For TiTaMoC3 (P3m1), the strain along [0001] under uniaxial stress is sought that brings the mean nearest-neighbour distance to 2.1625 Å, within 0.0005 Å, using PBEsol calculations in GPAW. No setting other than -3, -2, -1 and 0 % can be run.

At 0 %, the first run yields 2.1718 Å. It is known that stretching a crystal usually moves its atoms apart. The value so far is too high, so the search continues with −2 %, which yields 2.1652 Å. A straight line through the two latest results meets the target near −2.8 %, so the next run uses −3 % and gives 2.1623 Å. That result meets the target of 2.1625 Å within the tolerance. The search stops after three runs.